### Progress on screening crystals of space group C2/m by density of states near the Fermi level

We have 9 crystals of space group C2/m and want one whose density of states near the Fermi level is 0.28 states/eV per atom, give or take 0.03 states/eV per atom. The density of states near the Fermi level is calculated with PBE in GPAW, one candidate at a time. Before these calculations, we relaxed all structures with LDA.

Each candidate's mean atomic mass is known in advance, and the list is below.

| candidate | mean atomic mass (u) |
|---|---|
| KYAl8 | 34.4 |
| InNiPt2 | 140.9 |
| RbKRe4As4 | 116.9 |
| TiNbAl6 | 37.8 |
| Be3Cu | 22.6 |
| CdNiPt2 | 140.3 |
| Hf2Ta3 | 180.0 |
| Nb2W3Mo2 | 132.7 |
| Cr2FeSe4 | 68.0 |

For crystals of space group C2/m, past results suggest that a higher density of states near the Fermi level usually comes with a higher mean atomic mass. We pick candidates with that in mind.

1. First up is RbKRe4As4, with a density of states near the Fermi level of 0.49 states/eV per atom.
2. The result is above the target, so the next pick has a lower mean atomic mass. That is Cr2FeSe4, with 68.0 u, and it gives 0.79 states/eV per atom.
3. The result for Cr2FeSe4 moved away from the target, against the rule of thumb, so the mean atomic mass is not all that matters. We carry on with the search. To bring the value down to the target, we chose a crystal with a lower mean atomic mass, namely Be3Cu at 22.6 u. The result is 0.16 states/eV per atom.
4. The straight line through the last two results reaches the target at a mean atomic mass of about 31.2 u, so KYAl8, with 34.4 u, is next. It comes out at 0.28 states/eV per atom.

This crystal meets the target of 0.28 states/eV per atom, which completes the search.